The question here is which pressure brings the volume per atom of PtTeSe (P3m1) to 21.694 Å³, with a tolerance of 0.040 Å³. The runs were done with PBE+D3(BJ) in GPAW. Keep in mind that runs can be done only at 0, 1, 2 and 3 GPa.

At 3 GPa, the first result is 20.899 Å³. Our value is too low. It is known that pressure lowers the volume per atom. Following that, we try 2 GPa and obtain 21.129 Å³. A linear estimate from the last two runs puts the target near −0.5 GPa. We run at 0 GPa, the closest setting available, and get 21.670 Å³. That is within the tolerance, which ends the search after three runs.